**Searching crystals that contain gallium for a wanted maximum zone-centre phonon frequency without LO shift**

Here the candidates are 11 crystals that contain gallium, and the target is a maximum zone-centre phonon frequency without LO shift of 551.17 cm⁻¹ within 20.00 cm⁻¹. We compute it with PET-MAD-S 1.6 in UPET for one crystal at a time.

From earlier calculations we have the following values of bulk modulus for the candidates.

```
candidate           bulk modulus (GPa)
LaGa3Au (I-4m2)                     81
AlGaSbP (Cm)                        64
ScGa5N6 (Cm)                       177
AlGaIn4P6 (P3m1)                    69
Al2GaAsN2 (Cm)                     142
Ga4Ru3 (C2/m)                      119
Y2GaIn3N6 (Cm)                     129
Ga2InHg3C3 (P-62m)                  85
Ga4SbAs2P (R3m)                     62
Al2GaAs2N (P3m1)                    90
Al8GaInSb10 (Cm)                    50
```

Previous results for crystals that contain gallium indicate that the maximum zone-centre phonon frequency without LO shift is mostly higher when the bulk modulus is higher. That helps us choose among the candidates.

The first candidate is Al2GaAsN2, and its maximum zone-centre phonon frequency without LO shift comes out as 670.17 cm⁻¹.

The value exceeds the target. Next is Ga4Ru3, with a lower bulk modulus, namely 119 GPa. The calculation gives 259.99 cm⁻¹.

Drawing a straight line through the last two results, we expect the target at a bulk modulus of roughly 135 GPa. We take Y2GaIn3N6 (129 GPa) and obtain 618.77 cm⁻¹.

After three runs, we can close the search without a hit. The results and the guiding rule place the wanted bulk modulus between 119 GPa and 129 GPa, and no remaining candidate lies there. The nearest value we found belongs to Y2GaIn3N6, with 618.77 cm⁻¹.